### Tuning the density of GaInAs2 (P-4m2) through the biaxial strain in the (001) plane

Which biaxial strain in the (001) plane brings the density of GaInAs2 (P-4m2) to 5.224 g/cm³, within 0.008 g/cm³? SevenNet-l3i5 calculations in SevenNet 0.13.0 give the answer. Calculations can be done at -1.5, -0.75, 0, +0.75 and +1.5 % and at no other settings.

Starting at 0 % gives 5.199 g/cm³. The current result is too low. This points to -0.75 %, because stretching a crystal usually lowers its density, and the run at -0.75 % gives 5.239 g/cm³. No setting meets the target 5.224 g/cm³. The neighbouring settings -0.75 % and 0 % bracket it without either result falling within tolerance, and -0.75 % comes closest with 5.239 g/cm³. Linear interpolation between them puts the target near -0.47 %.